At what pressure does the density of Se2C (P4_2/mnm) reach 2.971 g/cm³, within 0.040 g/cm³? This is determined by calculations with HSE06+D3 in VASP. The available settings are limited to 0, 0.5, 1 and 1.5 GPa, and no runs can be made at other values.

The search begins at 0 GPa, with a result of 2.636 g/cm³. The value obtained is too low. Physically, pressure raises the density. The search accordingly proceeds to 1 GPa, with a result of 3.226 g/cm³. By a linear estimate from the last two runs, the target lies near 0.57 GPa. The closest available setting, 0.5 GPa, gives 2.992 g/cm³. The target is 2.971 g/cm³, and this result falls within the tolerance. The search ends after three runs.